Searching among crystals of space group Fmmm that contain tungsten for a target density of states near the Fermi level

Calculations with r2SCAN in the unnamed plane-wave code are used to identify which of 11 crystals of space group Fmmm that contain tungsten has a density of states near the Fermi level of 0.808 states/eV per atom, to within 0.020 states/eV per atom. They are done one candidate at a time. The mean nearest-neighbour distance of each candidate is known from earlier calculations and is listed in the following table.

```
candidate  mean nearest-neighbour distance (Å)
TaW6                                      2.74
Ta3W2                                     2.75
NbW2Si6                                   2.62
Nb3W2                                     2.76
W2Mo3                                     2.73
Nb2W3                                     2.75
AlW2                                      2.68
Ta2W3                                     2.75
W2MoSi6                                   2.59
VW2Si6                                    2.57
TaW2Si6                                   2.62
```

Earlier results for crystals of space group Fmmm that contain tungsten show that those with a larger mean nearest-neighbour distance mostly have a higher density of states near the Fermi level. This guides the choice of the next candidate.

1. We begin with Ta2W3, which gives 0.561 states/eV per atom.
2. This is too low, so a crystal with a larger mean nearest-neighbour distance is chosen next: Nb3W2, with a mean nearest-neighbour distance of 2.76 Å. It gives 0.820 states/eV per atom.

This agrees with the target of 0.808 states/eV per atom within the tolerance, which identifies the crystal sought after two runs.